We seek the pressure at which SrZrSe3 (P6_3/mmc) has a mean nearest-neighbour distance of 2.8275 Å. A deviation of 0.0010 Å is accepted. The mean nearest-neighbour distance is calculated with r2SCAN, using VASP 6.6.1. The choice of setting is limited. A run can be made at 0, 0.5, 1, 1.5 and 2 GPa only.

The first run, at 0 GPa, gives 2.8502 Å. So far the result is too high. It is known that pressure usually brings the atoms closer together. The search therefore moves to 1 GPa. The value there is 2.8381 Å. The last two runs define a straight line. It meets the target at roughly 1.88 GPa. The closest setting available is 2 GPa, with a result of 2.8270 Å. The target of 2.8275 Å is thus met. The search required three runs.